Using PBE+D3(BJ) in GPAW, I calculate the volume per atom of 16 crystals of two elements one at a time until one gives 9.1 Å³ within 0.6 Å³.

I already have the mean atomic mass for every candidate, as listed here.

```
candidate	mean atomic mass (u)
TaSe2 (CdI2 type)	113.0
NaCl (CsCl type)	29.2
CuO (P4/nmm)	39.8
NaBi (P4/mmm)	116.0
GaAs (zinc blende)	72.3
NdN (rock salt)	79.1
GaP (zinc blende)	50.3
TiC (rock salt)	29.9
LiCl (rock salt)	21.2
NiO (rock salt)	37.3
MgB2 (P6/mmm)	15.3
LiO (CsCl type)	11.5
TaN (rock salt)	97.5
MoSi2 (I4/mmm)	50.7
TiSi2 (P6/mmm)	34.7
PbO (P4/nmm)	111.6
```

Earlier results for crystals of two elements show that those with a higher mean atomic mass mostly have a larger volume per atom. I used this to choose among the candidates. I start with TaSe2, whose volume per atom comes out at 21.0 Å³. The result is too high. I move to a lower mean atomic mass and try CuO (39.8 u), which gives 11.8 Å³. The last two results, joined by a straight line, suggest a mean atomic mass of about 18.3 u. I take LiCl (21.2 u) as the nearest candidate left and get 16.0 Å³. The result for LiCl moved away from the target, against the rule of thumb, so the mean atomic mass is not all that counts. I continue the search. To bring the value down, I pick LiO, with a lower mean atomic mass (11.5 u), and get 7.5 Å³. A straight line through the last two results puts the target at a mean atomic mass of about 13.3 u. Of the remaining candidates, MgB2 comes nearest (15.3 u), and it gives 9.3 Å³. With this result, the search is complete. This is the crystal I was after.